Among 11 films with (11-20) faces, a crystal with an electron affinity of 1.400 eV, within 0.060 eV, is sought. Calculations with r2SCAN in VASP are carried out for one candidate after another. All calculations were performed on structures previously relaxed with PBE. The following table lists the candidates together with their band gap, taken from earlier calculations.

```
candidate          crystal structure                    film  band gap (eV)
PbSbAsO6(11-20)                 P312                   5.2 Å          3.216
Ga5As3P2(11-20)                  R3m                   6.0 Å          0.634
Pb5TeS4(11-20)                  R-3m                   8.6 Å          1.555
Si5Ge(11-20)                    P3m1         7.8 Å, H-capped          1.466
MgTe(11-20)                 wurtzite                   4.6 Å          3.499
InAlN2(11-20)                   P3m1                   5.0 Å          0.975
Pb3TeSeS(11-20)                 P3m1                   8.9 Å          1.487
Al2AsP(11-20)                   P3m1                   7.9 Å          2.133
LiCl(11-20)                 wurtzite                  13.7 Å          6.575
Al5AsP4(11-20)                   R3m                   7.8 Å          1.650
Al2In2SbP3(11-20)                  –  8 Å, Sb at the surface          1.606
```

The choice was guided by earlier results for films with (11-20) faces, in which the electron affinity is mostly smaller where the band gap is larger.

The search begins with Al2In2SbP3(11-20), which gives 3.783 eV. The last value lies above the target. Moving to a larger band gap, MgTe(11-20) (3.499 eV) is calculated, and 2.758 eV is obtained. The straight line through the two latest results indicates a band gap of about 6.007 eV. Among those left, LiCl(11-20), at 6.575 eV, is nearest. It yields 1.367 eV. The target of 1.400 eV is matched within the tolerance by this crystal, and the search was closed after three runs.